At which biaxial strain in the (0001) plane does the volume per atom of Ga3As2P (P3m1) come to 23.803 Å³, within 0.020 Å³? This is determined with GFN1-xTB in tblite 0.8.0. Calculations are available for 0, +0.5, +1 and +1.5 % only.

The first calculation, at 0 %, results in 23.478 Å³. It is known that stretching a crystal usually gives it more volume. As the current value is too low, +0.5 % is run next and gives 23.641 Å³.

A linear estimate from the last two runs places the target at about +1.00 %, so the nearest available setting, +1 %, is used. It gives 23.792 Å³. The target is thus met within the tolerance after three runs.